The elastic constant C12 of crystals of space group P3m1: a screening study

Which of 10 crystals of space group P3m1 has an elastic constant C12 of 149.7 GPa, within 2.0 GPa? We calculate the elastic constant C12 with SevenNet-l3i5+D3(BJ) in SevenNet 0.13.0, one candidate at a time. The following table collects the volume per atom of the candidates, as obtained in earlier calculations.

| candidate | volume per atom (Å³) |
|---|---|
| CdPb2I6 | 39.45 |
| W2Mo2SeS7 | 17.71 |
| Zn2Cd5HgSe8 | 27.35 |
| AlIn3As4 | 27.07 |
| Ga3InTe4 | 30.99 |
| LaLuO3 | 14.39 |
| GaInAs2 | 25.75 |
| GaInP2 | 22.78 |
| CuAgI2 | 30.15 |
| Zn2PCl | 22.53 |

Among crystals of space group P3m1, a larger volume per atom has mostly gone with a lower elastic constant C12 in earlier results. This guides which candidate to try next.

W2Mo2SeS7 is the first candidate. Its result is 83.2 GPa. The value is too low. LaLuO3, whose volume per atom is smaller at 14.39 Å³, comes next and gives 150.4 GPa. This crystal therefore meets the target of 149.7 GPa, and the search is complete.